## Dependence of the minimum direct gap of LiF (rock salt) on biaxial strain in the (001) plane

For LiF (rock salt), we seek the biaxial strain in the (001) plane at which the minimum direct gap comes to 12.164 eV within 0.020 eV, using PBE0@PBE calculations in GPAW. Structural relaxation preceded these calculations and used PBEsol. Calculations are available only at -1.6, -0.8, 0, +0.8 and +1.6 %, so the answer must be chosen from these settings.

The first run, at +1.6 %, gives 12.049 eV.

The opening run, at the outermost setting, returned a value that is too low. The remaining candidates all lie on one side of it, so +0.8 % follows, with a result of 12.177 eV. With 12.177 eV at +0.8 %, the target of 12.164 eV is met after two runs.